## Cs2PtF6 (Fm-3m): electronic permittivity controlled by share of F replaced by Cl

At which share of F replaced by Cl does Cs2PtF6 (Fm-3m) attain an electronic permittivity of 2.388, to within 0.040? This was determined from r2SCAN calculations performed with the unnamed code. Calculations are available only at the following settings: 0, 16.7, 50, 83.3 and 100 %.

An initial calculation at 83.3 % yields 2.841. This is too high, and since the direction of change is not yet known, a second run was made at 50 %. It gives 2.638.

From a linear estimate based on the last two runs, the target should be reached near 9 %. The run at 16.7 %, the nearest available setting, gives 2.407. With the target of 2.388 reproduced within the tolerance, the search is complete.